This memo tracks a search over 12 crystals that contain hafnium. Target density of states near the Fermi level: 1.03 states/eV per atom, within 0.03 states/eV per atom. Runs use WC in Elk, one crystal at a time. Before these calculations, the structures were relaxed with r2SCAN. Known mean atomic mass for all candidates:

<table>
<tr><th>candidate</th><th>mean atomic mass (u)</th></tr>
<tr><td>HfMo2C3 (P-3m1)</td><td>67.7</td></tr>
<tr><td>Ba2HfRuO6 (P4/mmm)</td><td>65.0</td></tr>
<tr><td>HfTi3Si2Ge2 (Pm)</td><td>65.4</td></tr>
<tr><td>HfW (P4/mmm)</td><td>181.2</td></tr>
<tr><td>HfTa3Si2Ge2 (Pm)</td><td>115.3</td></tr>
<tr><td>ZrHfN (Cmmm)</td><td>94.6</td></tr>
<tr><td>HfW (CsCl type)</td><td>181.2</td></tr>
<tr><td>HfV2C3 (P-3m1)</td><td>52.7</td></tr>
<tr><td>ZrHf (WC type)</td><td>134.9</td></tr>
<tr><td>HfSi (Cmmm)</td><td>103.3</td></tr>
<tr><td>Hf2TeN2 (P-3m1)</td><td>102.5</td></tr>
<tr><td>HfZn3Ga3 (R-3m)</td><td>83.4</td></tr>
</table>

Earlier results for crystals that contain hafnium show that a higher mean atomic mass mostly goes with a higher density of states near the Fermi level. This guides the choice. First candidate: Hf2TeN2. Its density of states near the Fermi level is 0.12 states/eV per atom. The result is below target. We move to a higher mean atomic mass and pick HfW (P4/mmm) (181.2 u). Result: 1.04 states/eV per atom. This is the crystal in question, and the search is done.